# Minimum direct gap of MgO (rock salt) as a function of shear strain between [001] and [110]

B1WC calculations with VASP 6.6.1 locate the shear strain between [001] and [110] giving MgO (rock salt) a minimum direct gap of 6.15 eV (tolerance 0.01 eV). All crystal structures had been relaxed with r2SCAN prior to these calculations. The accessible settings are restricted to 0, +1.5, +3 and +4.5 %.

At 0 %, the result is 6.27 eV.

The opening run at an extreme setting came out too high, which leaves settings on one side only. At +3 %, the value is 6.15 eV. The result lies within tolerance, so the search stops after two runs.